This search asks at which strain along [100] under uniaxial stress Ta2NbC3 (Immm) reaches a mean nearest-neighbour distance of 2.196 Å, within 0.001 Å. VASP with PBEsol supplies the values. The available runs use -3.6, -2.4, -1.2 and 0 %, and nothing lies in between.

At 0 %, the first calculation yields 2.217 Å.

So far the value is too high. We know that stretching a crystal usually moves its atoms apart. This points to −2.4 % as the next setting, and it yields 2.203 Å.

The last two runs, joined by a straight line, point to about −3.6 %. At −3.6 %, the nearest available setting, we find 2.196 Å.

That is close enough to the target of 2.196 Å, and the search ends here.

All runs from the steps above appear in the table below, in the sequence in which they take place.

```json
[
  {"strain (%)": 0, "mean nearest-neighbour distance (Å)": 2.217},
  {"strain (%)": -2.4, "mean nearest-neighbour distance (Å)": 2.203},
  {"strain (%)": -3.6, "mean nearest-neighbour distance (Å)": 2.196}
]
```